The aim here is to find the biaxial strain in the (001) plane at which the strain normal to the plane of MgGeN2 (Pna2_1) reaches −0.40 % within 0.09 %, using PET-OMat-S calculations in UPET. Runs are available at -1.5, -0.75, +0.75 and +1.5 % and at no other settings, which means the setting in question can only be one of these.

The first run, at −0.75 %, gives 0.42 %. It is known that a crystal that is stretched in a plane usually gets thinner across it. With the current value too high, this pointed the search toward +0.75 %, and the run there gave −0.45 %.

Since the value is within the tolerance, the search ends at this run, having used two runs in total. Between the runs, a value of exactly −0.40 % would correspond to about +0.664 %.